Ge5Se3S2 (Immm): finding the pressure that gives the wanted mean nearest-neighbour distance

This entry records a search over pressure for Ge5Se3S2 (Immm). The target is a mean nearest-neighbour distance of 2.6865 Å, within 0.0010 Å, and each run is a PBEsol calculation in GPAW. The available runs cover 0, 0.5, 1 and 2 GPa and nothing in between.

Starting at 0 GPa, I obtain 2.7107 Å.
At this point the value was too high, and it is known that pressure usually brings the atoms closer together. Following that, I tried 0.5 GPa, which gave 2.7045 Å.
A straight line through the last two runs reaches the target at about 1.95 GPa. The nearest setting available is 2 GPa, which gives 2.6864 Å.
This lies close enough to the target of 2.6865 Å, and I stopped after three runs.